Using RPBE in SIESTA, we calculate the effective electron mass of 11 crystals of four elements one at a time until one comes to 0.26 mₑ, within 0.02 mₑ. All structures used here had first been relaxed with PBEsol. For each candidate, the band gap is available from previous calculations and is listed below.

| candidate | structure | band gap (eV) |
|---|---|---|
| CdCu2SiSe4 | I-4 | 0.8 |
| ScGa3In2N6 | P3m1 | 0.9 |
| Li2NbBiO6 | R3 | 1.6 |
| LuYTa2O8 | C2 | 4.1 |
| Zn2SiSnO6 | R3 | 2.6 |
| Y3Sc2In3O12 | R3 | 3.2 |
| Na2TaNbO6 | R3 | 2.6 |
| Si2GeSn3N8 | Pm | 1.4 |
| Li2BiSbO6 | R3 | 1.8 |
| Sr2HfSnO6 | P4/mmm | 3.6 |
| Ba2WPbO6 | I4/m | 2.1 |

Among crystals of four elements, a larger band gap has mostly gone together with a larger effective electron mass in earlier results. This helps us decide which candidate to try. The first candidate is Li2NbBiO6, and its effective electron mass comes out as 0.69 mₑ. Too high, so we move to a smaller band gap and try CdCu2SiSe4 (0.8 eV). Its result is 0.10 mₑ. A linear estimate from the last two results places the target near a band gap of 1.0 eV. The closest remaining candidate is ScGa3In2N6, at 0.9 eV, which gives 0.16 mₑ. To bring the result up, we choose Si2GeSn3N8, whose band gap is larger at 1.4 eV. The calculation gives 0.26 mₑ. This is the crystal we were looking for, and the search ends here.